Calculations with Quantum ESPRESSO at the LDA level are employed to determine the pressure at which the Fermi velocity of NiPtSi (half-Heusler) equals 6.92 ×10⁵ m/s within 0.02 ×10⁵ m/s. In practice this question can only be addressed at 0, 2.5, 5 and 10 GPa, since these are the only settings at which runs are possible.

The opening run is made at 5 GPa and returns 7.09 ×10⁵ m/s. The result exceeds the target, but one run alone does not reveal which way to move, so a further calculation at 10 GPa follows and gives 7.25 ×10⁵ m/s.

A linear estimate based on the two latest runs gives roughly −0.3 GPa, and the calculation at the closest available setting, 0 GPa, returns 6.92 ×10⁵ m/s. Since this meets the target of 6.92 ×10⁵ m/s within the tolerance, the search ended here, having required three runs in all.